Searching crystals that contain aluminium for a given minimum direct gap

I have 10 crystals that contain aluminium to choose from and want one with a minimum direct gap of 6.77 eV, within 0.08 eV. The minimum direct gap is calculated with G0W0@LDA in ABINIT, candidate by candidate. The geometries were fixed in advance by a relaxation with PBEsol, and these calculations used them as they were. The mean atomic mass of each candidate is already known and is listed below.

| candidate | structure | mean atomic mass (u) |
|---|---|---|
| Al3AsP2 | P3m1 | 36 |
| AlInP2 | P3m1 | 51 |
| Al2SbAs | P3m1 | 63 |
| AlIn2P3 | P3m1 | 58 |
| Al3SbAs2 | P3m1 | 59 |
| Al2InAsP2 | P3m1 | 51 |
| Al2GaSb2As | Cm | 74 |
| Al2GaP3 | P3m1 | 36 |
| InAlSb2 | P3m1 | 96 |
| AlBN2 | P3m1 | 16 |

Earlier results on crystals that contain aluminium link a higher mean atomic mass to a smaller minimum direct gap in most cases, and I rely on that when picking candidates.

I begin the search with Al2InAsP2 and obtain a minimum direct gap of 1.37 eV. The value falls short of the target, so I move to AlBN2, whose mean atomic mass of 16 u is lower. The calculation gives 6.72 eV. That matches the target of 6.77 eV, and I stop after two runs.